# Screening crystals of space group P3m1 that contain ruthenium for a target density of states near the Fermi level

This entry searches 8 crystals of space group P3m1 that contain ruthenium for a density of states near the Fermi level of 1.155 states/eV per atom within 0.040 states/eV per atom, calculating one candidate at a time by PBE in GPAW.

I list the candidates with their mean atomic mass, which is known in advance.

```
candidate   mean atomic mass (u)
Co3Cu2Ru                    67.5
NiPtRu2                    114.0
Ni2Ru2SiGe                  70.0
HfTiRuN3                    61.6
Ta2CrRuN4                   71.4
CoNiRu                      72.9
Co3Rh2Ru                    80.6
Co3Ir2Ru                   110.4
```

For crystals of space group P3m1 that contain ruthenium, earlier results show that a higher density of states near the Fermi level mostly comes with a higher mean atomic mass. This guides my choice among the candidates. Beginning with HfTiRuN3, I get 0.437 states/eV per atom. The value falls short of the target. Next comes Co3Ir2Ru, with a higher mean atomic mass of 110.4 u, and it gives 1.057 states/eV per atom. The result stays under the target, so the next candidate should have a higher mean atomic mass. For NiPtRu2, with 114.0 u, I get 1.346 states/eV per atom. The search ends without a match. From the results so far and the rule that guided the search, the wanted crystal should have a mean atomic mass between 110.4 u and 114.0 u, but none of the untried candidates falls in that range. The closest result was that of Co3Ir2Ru, at 1.057 states/eV per atom.